### Matching a wanted minimum direct gap among crystals of four elements

Can one of 13 crystals of four elements reach a minimum direct gap of 1.67 eV? A match within 0.10 eV counts. We test candidates one after another with LDA, run in VASP. Before these calculations, the structures had been relaxed with PBEsol. Here are the candidates with their mean atomic mass, which is already known.

| candidate | structure | mean atomic mass (u) |
|---|---|---|
| YScSi2O7 | C2 | 27.5 |
| Sr2ZrPbO6 | Pmm2 | 57.0 |
| ZrHfGe2O8 | Amm2 | 45.2 |
| Pb6TeSe2S3 | C2/m | 135.4 |
| Li2CdSnS4 | Pmn2_1 | 46.7 |
| Zr2HfSn3O9 | Cmmm | 57.4 |
| KScZr2O6 | Amm2 | 36.2 |
| Li2TaNbO6 | R-3 | 38.4 |
| ScAlIn2O6 | R3 | 39.8 |
| HfTiSn2O6 | Pmm2 | 56.0 |
| Ba3ZrTi2O9 | P4/mmm | 49.5 |
| AlIn2B3N6 | P31m | 31.1 |
| CaZnW2O8 | P2 | 50.1 |

Among crystals of four elements, a higher mean atomic mass mostly goes with a smaller minimum direct gap, according to earlier results. The search uses this to pick the next candidate. For ScAlIn2O6, the first candidate, the minimum direct gap is 2.96 eV. Too high. Zr2HfSn3O9 has a higher mean atomic mass, namely 57.4 u, so it comes next. It gives 1.67 eV. The result is within the tolerance of the target value. This crystal is the answer.